Which strain along [001] under uniaxial stress puts the density of NbP (I4_1md) at 6.471 g/cm³, allowing 0.006 g/cm³ either way? Runs with PBEsol in CP2K 2026.2 provide the answer. Runs were possible at a fixed set of values, namely -2, -1, 0, +1 and +2 %.

The search begins at 0 %, which gives 6.529 g/cm³. A known effect guides the next step: stretching a crystal usually lowers its density. The value so far is too high. So the search moves to +1 %. That run gives 6.500 g/cm³. By a linear estimate, the target lies near +2.0 %. The next run uses the closest setting, +2 %. It returns 6.468 g/cm³. That is within the tolerance, so the search ends here.